Which of 13 films that contain germanium has an electron affinity of 3.747 eV, within 0.080 eV? We calculate the electron affinity for one candidate at a time with PBEsol in SIESTA.

Earlier calculations give the band gap of each candidate:

```json
[
  {"candidate": "Si3Ge2C(100)", "crystal structure": "Imm2", "film": "3.6 Å", "band gap (eV)": 0.79},
  {"candidate": "MgGeN2(100)", "crystal structure": "Pna2_1", "film": "5.5 Å", "band gap (eV)": 1.57},
  {"candidate": "Si2GeSn(11-20)", "crystal structure": "R3m", "film": "4.1 Å, H-capped", "band gap (eV)": 2.10},
  {"candidate": "Ge2SiN4(010)", "crystal structure": "P2_1/m", "film": "6.0 Å", "band gap (eV)": 1.36},
  {"candidate": "Si3GeC2(100)", "crystal structure": "Imm2", "film": "6.4 Å", "band gap (eV)": 0.32},
  {"candidate": "GeSn(110)", "crystal structure": "zinc blende", "film": "10.8 Å, H-capped", "band gap (eV)": 0.60},
  {"candidate": "Ge2Sn(11-20)", "crystal structure": "P-3m1", "film": "6.3 Å, H-capped", "band gap (eV)": 1.07},
  {"candidate": "SiGeSn(001)", "crystal structure": "C2/m", "film": "5.3 Å, H-capped", "band gap (eV)": 1.31},
  {"candidate": "SiGeO4(001)", "crystal structure": "P2_1/c", "film": "4.7 Å", "band gap (eV)": 4.22},
  {"candidate": "Si2GeN4(010)", "crystal structure": "P2_1/m", "film": "7.4 Å", "band gap (eV)": 0.99},
  {"candidate": "Si3Ge2Sn(11-20)", "crystal structure": "P3m1", "film": "8.0 Å, H-capped", "band gap (eV)": 1.12},
  {"candidate": "SiGe3(11-20)", "crystal structure": "P3m1", "film": "4.0 Å, H-capped", "band gap (eV)": 2.75},
  {"candidate": "Ge3Sn2Te3S2(010)", "crystal structure": "Cm", "film": "8.3 Å", "band gap (eV)": 0.73}
]
```

Earlier results on films that contain germanium show band gap and electron affinity moving in opposite directions in most cases. So a larger band gap points to a smaller electron affinity. The first candidate is SiGe3(11-20). Its electron affinity comes out as 2.647 eV. Since the value is too low, the next candidate has a smaller band gap. That is Ge2Sn(11-20), with 1.07 eV. Its result is 3.506 eV. The last two results, joined by a straight line, point to a band gap of about 0.60 eV. Nearest among the remaining crystals is GeSn(110), with 0.60 eV. Its result is 3.756 eV. The target was 3.747 eV, and this crystal meets it. We stop after three runs.